We look for the biaxial strain in the (110) plane at which FeSi (P2_13) has a band gap of 1.357 eV. A deviation of up to 0.007 eV is accepted. Each run is an HSE06 calculation with VASP 6.6.1. Runs are only possible at -4.5, -3, -1.5 and 0 %.

Run 1 is at 0 % and gives 1.497 eV. The opening run used one end of the settings. Its value is above what we want. Only the settings on one side can help now. With −3 %, the result is 1.440 eV. The last step went the right way but not far enough. The next run is further on, at −4.5 %. It gives 1.361 eV. This matches 1.357 eV within the tolerance. No further runs are needed.

Here is the full list of runs. The order is the order in which they were made.

| strain (%) | band gap (eV) |
|---|---|
| 0 | 1.497 |
| −3 | 1.440 |
| −4.5 | 1.361 |